Calculations with VASP at the PBEsol level were carried out candidate by candidate to find which of 12 crystals that contain lead has an effective hole mass of 1.228 mₑ within 0.040 mₑ.

For each candidate, the table below gives the band gap obtained in earlier calculations.

| candidate | structure | band gap (eV) |
|---|---|---|
| Cs2Pb2BrCl5 | I4/mmm | 1.676 |
| SiSnPb2O6 | R-3 | 1.395 |
| CdPbS2 | R-3m | 0.729 |
| Cd3PbF8 | Pm-3m | 2.702 |
| ZrHfPb2Se6 | Cm | 0.799 |
| CdPbTe2 | R3m | 0.843 |
| MgPbTeSe | R3m | 0.428 |
| Cs3Cd2PbF9 | P-3m1 | 3.077 |
| Cs3SnPb2Br9 | P-3m1 | 0.980 |
| ZrHfPb2O6 | Imm2 | 2.592 |
| CaZrHfPbO6 | I-4 | 3.328 |
| TaInPb2O6 | I4/m | 2.229 |

Among crystals that contain lead, a larger band gap has mostly gone with a larger effective hole mass in earlier results, and the choice of candidates is guided by this.

A first calculation for ZrHfPb2Se6 gives 0.425 mₑ.

As the result is too low, TaInPb2O6 was taken next because of its larger band gap, 2.229 eV, and it gives 0.941 mₑ.

On a linear estimate, the target should be met at a band gap near 3.024 eV. Cs3Cd2PbF9, with a band gap of 3.077 eV, is the nearest of the remaining crystals and gives 1.067 mₑ.

With the result below the target, we turned to CaZrHfPbO6, whose band gap of 3.328 eV is larger, and found 1.226 mₑ.

The search therefore ends with this crystal, which is the one that was sought.